**HfN (rock salt): choice of pressure for a target Fermi velocity**

PBE calculations in VASP are used to find the pressure that gives HfN (rock salt) a Fermi velocity of 10.763 ×10⁵ m/s. A result within 0.008 ×10⁵ m/s counts as a match. No setting other than 0, 1.5, 3 and 4.5 GPa is open for a run.

The first run, at 0 GPa, gives 10.712 ×10⁵ m/s. The first run sat at the edge of the available settings. It came out too low. Settings on only one side are left to try. The run with 3 GPa gives 10.821 ×10⁵ m/s. The last two points, joined by a straight line, meet the target at about 1.4 GPa. The closest setting on offer is 1.5 GPa. There the value is 10.767 ×10⁵ m/s. The search ends here, after three runs. The result is within the tolerance.